The question is at which biaxial strain in the (001) plane the band gap of Th2BrN2Cl (P2_1/m) reaches 2.357 eV, within 0.020 eV. I answered it with LDA calculations in VASP. These values rest on structures relaxed with r2SCAN. The setup allows runs at -3, -1.5, 0, +1.5 and +3 % and at no other settings.

Run one, at -3 %: 2.259 eV. With the first run at the limit of the range giving a value that was too low, every remaining setting lies on one side of it. Next in line was 0 %, which gave 2.440 eV. The last two runs give a linear estimate of about -1.4 %. The next run is at -1.5 %, the nearest setting, and gives 2.357 eV. That is within the tolerance of the target, so the search ends here.